Biaxial strain in the (001) plane needed for a given band gap in BaSrTiSnO6 (F-43m)

At what biaxial strain in the (001) plane does the band gap of BaSrTiSnO6 (F-43m) come to 3.18 eV, within a tolerance of 0.01 eV? Calculations with LDA in VASP are used to find out. For this question the available runs cover -4.5, -3, -1.5 and 0 % only.

A first calculation at -4.5 % returns 3.29 eV. Too high at the extreme setting, so the next run moves inward. At -1.5 % the result is 3.18 eV. This result lies within the tolerance, and the search ends.